## The biaxial strain in the (001) plane that gives TiNbCo4 (F-43m) a chosen volume per atom

At which biaxial strain in the (001) plane does the volume per atom of TiNbCo4 (F-43m) reach 12.43 Å³? A deviation of 0.01 Å³ is allowed. The runs use SevenNet-l3i5 in SevenNet. The settings at which a calculation may be performed are restricted to -1.5, -0.75, 0, +0.75 and +1.5 %.

At +1.5 %, the first run yields 12.65 Å³. So far the result was too high. It is known that stretching a crystal usually gives it more volume. That pointed to 0 % as the next setting. The run gave 12.50 Å³. A straight line through the last two runs reaches the target at about -0.70 %. The nearest available setting is -0.75 %. It gives 12.43 Å³. The value is close enough to the target. No further runs are needed.